### Target band gap of LaYO3 (P3m1) by varying the biaxial strain in the (0001) plane

Using Quantum ESPRESSO and TPSS, we sought the biaxial strain in the (0001) plane at which the band gap of LaYO3 (P3m1) comes to 4.14 eV, with a tolerance of 0.01 eV. These calculations use structures relaxed with PBE. The possible settings are -1.2, 0, +1.2 and +2.4 %, and no others.

First result: 4.21 eV, at 0 %.

This exceeds the target, but a single run cannot show the direction. At +1.2 %, the second run yields 4.14 eV.

That matches 4.14 eV within tolerance, so the search stops here, after two runs.